# Crystals of space group P3m1: search by effective electron mass

Among 13 crystals of space group P3m1, we look for an effective electron mass of 0.449 mₑ, within 0.030 mₑ. One candidate at a time, PBEsol calculations in CP2K 2026.2 give the effective electron mass.

For each candidate, we already know the band gap from previous calculations. The table collects these values.

\begin{tabular}{lr}
\hline
candidate & band gap (eV) \\
\hline
LaLuO3 & 4.022 \\
Sr3GeSe & 0.381 \\
La5ScO9 & 3.236 \\
Si5GeC6 & 1.855 \\
LaScO3 & 3.508 \\
Ba3SrTaNbO9 & 3.042 \\
MgZn2CdS4 & 1.471 \\
Al2BAs2P & 0.519 \\
CdPbSe2 & 0.733 \\
LaAlInN3 & 0.449 \\
CdPbS2 & 0.943 \\
Pb2SbCl & 0.302 \\
CdPbTe2 & 0.475 \\
\hline
\end{tabular}

We choose candidates using a trend from earlier results for crystals of space group P3m1: where the band gap is larger, the effective electron mass is mostly larger.

1. Our first calculation, for Ba3SrTaNbO9, yields 0.818 mₑ.
2. This is too high, so we move to a crystal with a smaller band gap: Si5GeC6, with 1.855 eV. It gives 0.440 mₑ.

That makes this crystal the one we want, and we stop here.